**Screening crystals of space group P-6m2 for a prescribed maximum zone-centre phonon frequency without LO shift**

A crystal with a maximum zone-centre phonon frequency without LO shift of 1447 cm⁻¹, within 20 cm⁻¹, is sought among 12 crystals of space group P-6m2. One candidate at a time is calculated with r2SCAN in the unnamed plane-wave code. Below, each candidate is listed with its known mean atomic mass.

| candidate | mean atomic mass (u) |
|---|---|
| YGaIn2O6 | 48 |
| CaLiGa | 39 |
| Cu3Pd3Sn2 | 93 |
| KSrCO3F | 29 |
| TaPbSe2 | 137 |
| Nb2SiC | 56 |
| Ge3C | 57 |
| HfWSi2 | 105 |
| NbMo2CN2 | 54 |
| LaYO3 | 55 |
| Ag2AuSn | 133 |
| NbMo3N4 | 55 |

Earlier results are available for crystals of space group P-6m2. They show that the maximum zone-centre phonon frequency without LO shift mostly falls as the mean atomic mass rises, so a higher mean atomic mass points to a lower maximum zone-centre phonon frequency without LO shift. This guides the selection. Starting with CaLiGa, the result is 339 cm⁻¹. This result is too low, so the next candidate should have a lower mean atomic mass. It is KSrCO3F, with a mean atomic mass of 29 u, and gives 1442 cm⁻¹. The result agrees with the target of 1447 cm⁻¹ within the tolerance. This crystal is the one looked for.